Among 8 films with (001) faces that contain nitrogen, the one with an ionisation energy of 4.264 eV, within 0.040 eV, was sought. The ionisation energy was calculated for one candidate at a time with r2SCAN in the unnamed code.

Values of the mean nearest-neighbour distance, obtained in earlier calculations, are available for all candidates and are listed below.

| candidate | crystal structure | film | mean nearest-neighbour distance (Å) |
|---|---|---|---|
| Sr10N5Cl2F3(001) | – | 13 Å, Cl at the surface | 2.572 |
| Sr10Br2N5F3(001) | – | 13 Å, Br at the surface | 2.585 |
| Ca2PN3(001) | Cmce | 11.2 Å | 1.878 |
| GeN2(001) | Pa-3 | 11.7 Å | 1.627 |
| Ca2VN3(001) | C2/c | 5.7 Å | 1.953 |
| ScN(001) | rock salt | 11.2 Å | 2.198 |
| Sr2NF(001) | Fd-3m | 5.3 Å | 2.483 |
| YSc2N3(001) | Immm | 19.5 Å | 2.216 |

The selection was guided by earlier results for films with (001) faces that contain nitrogen, in which a larger mean nearest-neighbour distance is mostly accompanied by a lower ionisation energy.

The first candidate is ScN(001), whose ionisation energy was calculated as 3.673 eV. Too low a result led to the choice of a crystal with a smaller mean nearest-neighbour distance, namely Ca2PN3(001) (1.878 Å), which yielded 4.241 eV. The search was accordingly concluded, this crystal being the one that was looked for.